## Finding the thickness of a film with (110) faces that gives GaAs (zinc blende) a chosen minimum direct gap

I want to find the thickness of a film with (110) faces at which GaAs (zinc blende) has a minimum direct gap of 2.57 eV, within 0.06 eV. For this I use GLLB-SC in GPAW. The crystal structures had been relaxed beforehand with a different method, PBE. The runs I have available cover 4.1, 8.2, 12.2 and 16.3 Å and nothing in between.

I begin at 12.2 Å, which gives 1.56 eV. That is too low, and a single run does not tell me which way to go, so I try 16.3 Å next. This gives 1.34 eV.

The direction was wrong, so I turn round and go to 8.2 Å. This gives 1.99 eV. The value moved towards the target without reaching it, so I go further, to 4.1 Å. It gives 2.61 eV. The result lies within the tolerance of the target, so I am done after four runs.